Among 11 crystals that contain ruthenium I want to find one with a phonon-limited resistivity at 300 K of 24 μΩ cm, within 1 μΩ cm. The phonon-limited resistivity at 300 K is computed with PBEsol in the unnamed plane-wave code for one candidate after another. I start from the Drude plasma energy of the candidates, which is known from earlier calculations:

```
candidate              Drude plasma energy (eV)
PtRhRu2 (I4/mmm)                            8.9
ScRu (CsCl type)                            7.5
Pt3Ru (P4/mmm)                              7.1
TiTaRuW (F-43m)                             5.4
Ta3GaRu2 (P4/mmm)                           4.2
NiRu2 (P-62m)                               4.7
PdRuGe (half-Heusler)                       6.0
Nb3AlRu2 (P4/mmm)                           4.4
AgRh2Ru (P3m1)                              5.8
Ru2SiGe (P4/mmm)                            5.9
Ti2RuMo (P4/mmm)                            6.7
```

For crystals that contain ruthenium, I know from earlier results that the phonon-limited resistivity at 300 K mostly falls as the Drude plasma energy rises. Where I need a lower phonon-limited resistivity at 300 K, I pick a candidate whose Drude plasma energy is higher.

Starting with AgRh2Ru, I get 19 μΩ cm. The value falls short, so I look for a lower Drude plasma energy and pick TiTaRuW, at 5.4 eV. Its result is 9 μΩ cm. This goes against the rule of thumb: TiTaRuW takes me further from the target. So the Drude plasma energy is not the whole story, and I keep going. Since the value lies below the target, I choose a crystal with a lower Drude plasma energy. This is Ta3GaRu2 (4.2 eV), which gives 51 μΩ cm. Drawing a straight line through the two latest points, I expect the target at a Drude plasma energy of about 5.0 eV. I take NiRu2, at 4.7 eV, the nearest one left, and obtain 24 μΩ cm. This is near enough to 24 μΩ cm, and I take this crystal as the one sought.